## Determination of the share of Se replaced by Te that gives MgZnSe2 (R3m) a prescribed lattice parameter c

Calculations with MACE-MPA-0 in MACE are used to find the share of Se replaced by Te at which the lattice parameter c of MgZnSe2 (R3m) comes to 21.9497 Å, allowing a deviation of 0.0800 Å. Only the settings 0, 25, 50, 75 and 100 % are accessible to calculation.

A first calculation at 100 % yields 22.1097 Å.

A value that is too high at the extreme setting used first confines the search to one side. Accordingly, the next run is made at 75 % and gives 21.6902 Å.

Although the target of 21.9497 Å is enclosed by the results for 75 % and 100 %, two neighbouring settings, both miss the tolerance. The best available setting is therefore 100 %, with 22.1097 Å. By linear interpolation, the target would be reached at about 90 %.